Finding the share of Ga replaced by B that gives GaN (zinc blende) the wanted volume per atom

The goal is a volume per atom of 7.04 Å³ for GaN (zinc blende), within 0.30 Å³. We vary the share of Ga replaced by B and calculate each setting with PBEsol+D3 in SIESTA. We can run the calculations only at 0, 25, 50, 75 and 100 %.

We begin with 100 %, which gives 5.90 Å³. Our first run sits at an extreme setting, and its value comes out too low. Only settings on one side remain, so we try 75 % next, which gives 7.14 Å³. The result falls within the tolerance, and we stop after two runs.